Which of these 9 crystals that contain indium has a formation energy of −0.286 eV/atom, within 0.030 eV/atom? We calculate the formation energy one candidate at a time, using LDA in SIESTA.

The table lists the mean nearest-neighbour distance for each candidate, from earlier calculations.

```
candidate,structure,mean nearest-neighbour distance (Å)
AlInAs2,P4/mmm,2.73
InAgO,P4/mmm,2.27
GaInSb2,P4/mmm,2.93
GaInTe2,I222,2.85
InTlSb2,P4/mmm,3.13
InBi,P4/nmm,3.10
Ga2In6Te3Se5,Pm,2.63
Ga3In2N5,R3m,1.97
Al2InN3,C2/m,2.07
```

Guide for the choice: among crystals that contain indium, a larger mean nearest-neighbour distance has mostly come with a higher formation energy in earlier results. We start with InTlSb2. Result: 0.071 eV/atom. Too high, so we look for a smaller mean nearest-neighbour distance. AlInAs2 has 2.73 Å. It gives −0.134 eV/atom. The result is above target. We move to a smaller mean nearest-neighbour distance and pick Ga2In6Te3Se5 (2.63 Å). Result: −0.405 eV/atom. Summary after three runs: the wanted crystal should have a mean nearest-neighbour distance from 2.63 Å to 2.73 Å. This estimate comes from the results and the search rule. No remaining candidate fits the interval. The best result was −0.405 eV/atom, for Ga2In6Te3Se5.